The question is at which biaxial strain in the (001) plane the volume per atom of TiTaW6 (Pmmm) reaches 16.45 Å³, within 0.02 Å³. Calculations with r2SCAN in VASP answer it. Calculations are available only at -0.8, 0, +0.8 and +1.6 %, so the answer must be chosen from these settings.

A first calculation at 0 % yields 16.14 Å³. It is known that stretching a crystal usually gives it more volume. The present value is too low, so the search moves to +1.6 % and obtains 16.44 Å³. This agrees with the target of 16.45 Å³ within the tolerance, so the search ends after two runs.